The target is a density of 4.023 g/cm³ for Si3GeC4 (P3m1), with a tolerance of 0.005 g/cm³. We vary the strain along [0001] under uniaxial stress and calculate each setting with PBEsol in Quantum ESPRESSO. Only the settings -1.5, -0.75, 0, +0.75 and +1.5 % can be computed, and the search is restricted to these values.

Our starting point is 0 %, which gives 3.973 g/cm³. The result so far is too low, and stretching a crystal usually lowers its density. On that basis the search continues with -1.5 %, which returns 4.020 g/cm³. That is close enough to the target of 4.023 g/cm³, and the search stops after two runs.